The biaxial strain in the (0001) plane at which the mean nearest-neighbour distance of Cs2O (R-3m) reaches 2.838 Å, within 0.002 Å, is sought by calculations with r2SCAN in the unnamed plane-wave code. Only the settings -1.2, 0, +1.2 and +2.4 % are available for runs.

A first run is made at 0 % and gives 2.851 Å.

Because stretching a crystal usually moves its atoms apart, and the value so far is too high, the search was moved to −1.2 %. A value of 2.838 Å was found.

The target of 2.838 Å is thereby met within the tolerance. No further runs are needed.